Tuning the volume per atom of Nb (bcc) by pressure

At which pressure does the volume per atom of Nb (bcc) reach 17.22 Å³, within 0.04 Å³? We answer this with PBEsol calculations in the unnamed plane-wave code. Only the settings 0, 0.3, 0.7, 1.5, 3, 7.5 and 10 GPa are available for runs.

At 0 GPa, the first calculation yields 17.52 Å³.
So far the result is too high. We know that pressure lowers the volume per atom. This points to 1.5 GPa as the next setting, which gives 17.38 Å³.
The last two runs define a line that meets the target near 3.21 GPa. Running at 3 GPa, the nearest setting, gives 17.24 Å³.
This meets the target of 17.22 Å³ within the tolerance, and the search stops.